Calculations with r2SCAN in VASP were used to determine the biaxial strain in the (001) plane for which ScGe4Bi3Te10 (Pm) reaches a mean nearest-neighbour distance of 2.8399 Å, within 0.0008 Å. Calculations are available only at -0.75, 0, +0.75 and +1.5 %, so the answer is limited to these settings.

At +0.75 %, the starting point, the result is 2.8424 Å. The value so far is too high, and since stretching a crystal usually moves its atoms apart, the next run moved to 0 %, which gave 2.8382 Å. The neighbouring settings 0 % and +0.75 % bracket the target of 2.8399 Å, but both results fall outside the tolerance, and the search stops without a match. The nearest result is 2.8382 Å at 0 %. Joining the two results by a straight line gives about +0.30 % for the target.